At which share of Te replaced by Se does the volume per atom of PbTe (Cmcm) come to 33.72 Å³, within 0.10 Å³? We answer this with PET-OMAD-S calculations in UPET 0.3.1. Only the settings 0, 12.5, 50, 75 and 100 % are available for runs.

The first result, at 50 %, is 31.48 Å³. The value is too low. With one run the direction is unknown, so we try 75 %, which gives 30.06 Å³.

A straight line through the last two runs reaches the target at about 11 %. The nearest available setting, 12.5 %, gives 33.28 Å³. The last two runs, joined by a straight line, point to about 4 %. The nearest setting available is 0 %, which gives 33.98 Å³. The search ends without a match. Between the neighbouring settings 0 % and 12.5 % the result crosses 33.72 Å³, but neither falls within tolerance. 0 % comes closest, with 33.98 Å³, and a straight line between the two gives about 5 %.